Using the unnamed code with LDA, candidates from 9 crystals of three elements are calculated one by one until one has a density of states near the Fermi level of 0.257 states/eV per atom within 0.010 states/eV per atom. All crystal structures had been relaxed with PBE+D3(BJ) before these calculations. For guidance, the known mean atomic mass of each candidate appears in the following table.

| candidate | structure | mean atomic mass (u) |
|---|---|---|
| VPtS4 | P2/m | 62.4 |
| SiPbAs2 | R3m | 96.3 |
| FeCoO4 | P2/m | 29.8 |
| InAuS2 | P3m1 | 94.0 |
| VWSe4 | P-6m2 | 91.8 |
| AuBiS2 | P3m1 | 117.5 |
| VWO4 | P-6m2 | 49.8 |
| TlAuS2 | P3m1 | 116.4 |
| VWS4 | P-6m2 | 60.5 |

Earlier results for crystals of three elements show that those with a higher mean atomic mass mostly have a lower density of states near the Fermi level. This guides the choice. Starting with FeCoO4 gives 0.716 states/eV per atom. Since the result exceeds the target, TlAuS2 follows, with a higher mean atomic mass of 116.4 u, and yields 0.372 states/eV per atom. That is too high, so a crystal with a higher mean atomic mass is next: AuBiS2, whose mean atomic mass is 117.5 u. It gives 0.259 states/eV per atom. This crystal is the one sought, matching 0.257 states/eV per atom. The search ends after three runs.